Crystals that contain nitrogen screened for a target Debye temperature

Calculations with HSE06 in the unnamed plane-wave code are used to search 11 crystals that contain nitrogen. The target is a Debye temperature of 823.4 K, with a tolerance of 20.0 K. One candidate is calculated at a time.

For every candidate, the mean atomic mass is already known. The table lists it.

| candidate | structure | mean atomic mass (u) |
|---|---|---|
| Sc2InN3 | I4/mmm | 41.1 |
| Ge3Sn3N8 | Imm2 | 49.0 |
| Y3InN | Pm-3m | 79.1 |
| Ti4C3N | Pm-3m | 30.2 |
| Sc2AlN3 | I4/mmm | 26.5 |
| Si3Sn3N8 | Imm2 | 39.5 |
| Si2GeSn3N8 | Cm | 42.6 |
| HfN | rock salt | 96.2 |
| Sc4AlInN6 | Cmmm | 33.8 |
| SiGe2Sn3N8 | Cm | 45.8 |
| TaN | rock salt | 97.5 |

We draw on earlier results for crystals that contain nitrogen. In these, a higher mean atomic mass usually comes with a lower Debye temperature. The search is guided accordingly.

The starting candidate is HfN. The value obtained is 515.8 K. The result lies below the target. We therefore turn to a crystal with a lower mean atomic mass: Ge3Sn3N8, at 49.0 u. Its value is 627.2 K. Too low. We move to a lower mean atomic mass and select Ti4C3N, with 30.2 u. There the value is 1014.8 K. On a linear estimate, the target corresponds to a mean atomic mass of about 39.5 u. The nearest remaining candidate is Si3Sn3N8, with a mean atomic mass of 39.5 u. It yields 693.5 K. Drawing a straight line through the last two points, we expect the target at a mean atomic mass of roughly 35.7 u. We take Sc4AlInN6 (33.8 u), the nearest remaining. The result is 817.5 K. This is the crystal we were looking for.